Which share of As replaced by P gives HfNi4As2 (P4_2/mnm) a formation energy of -0.87 eV/atom, within 0.02 eV/atom? Runs with PBEsol in VASP settle this. The runs are restricted to 0, 25, 50, 75 and 100 %, and no other settings are available.

The first run, at 0 %, gives -0.56 eV/atom. The first run, at the outermost setting, gave a value that is too high. With that, the search can only move in one direction. Next comes 50 %, with a result of -0.71 eV/atom.

The last step went the right way but not far enough, so we go on to 75 %. It gives -0.79 eV/atom. A straight line through the last two runs reaches the target at about 100 %. The nearest available setting is 100 %, which gives -0.87 eV/atom. This falls within the tolerance, which ends the search.